Search for the pressure that brings the density of YScAl2O6 (R32) to 4.97 g/cm³, within 0.01 g/cm³. The values are calculated with PBEsol in VASP. Runs can be made only at 0, 1.5, 3, 4.5 and 6 GPa. Settings in between cannot be run.

A first calculation at 0 GPa yields 4.84 g/cm³.
Because pressure raises the density and the current value is too low, the next setting to try is 1.5 GPa. This yields 4.87 g/cm³.
From the last two runs, a straight line puts the target at about 6.5 GPa. At 6 GPa the value is 4.97 g/cm³.
The result is close enough to the target 4.97 g/cm³. No further run is needed.